We sought the share of Na replaced by Li at which the lattice parameter a of NaCl (rock salt) reaches 5.26 Å to within 0.02 Å, using r2SCAN calculations in VASP 6.6.1. Runs are available at 0, 25, 50, 75 and 100 % and at no other settings.

The first run was performed at 25 % and gave 5.49 Å. With the value too high and only one run available, the direction was uncertain, so a second calculation was carried out at 0 %. It gave 5.58 Å. The last two results, joined by a straight line, point to about 89 %. A calculation at the nearest available setting, 100 %, gave 5.09 Å. A straight line through the last two points reaches the target at about 65 %. The nearest available setting is 75 %, which gave 5.25 Å. With this value inside the tolerance, the search was concluded.